# Finding the strain along [010] under uniaxial stress that gives MgZnSiO4 (Imma) a chosen transverse strain

For MgZnSiO4 (Imma), a transverse strain of −0.637 % is targeted, with a tolerance of 0.070 %. The strain along [010] under uniaxial stress is varied, and each setting is calculated with r2SCAN in VASP 6.6.1. The available runs cover the settings -2.4, -1.2, +1.2 and +2.4 %. No other setting can be run.

At −1.2 %, the result is 0.344 %. The last result was too high. The correction follows from the fact that a crystal that is stretched in one direction usually shrinks across it. The next run was made at +2.4 %. This gave −0.667 %. The target was −0.637 %, and this result lies within the tolerance. The search therefore ends. An interpolation between the runs places the exact value of −0.637 % at about +2.29 %.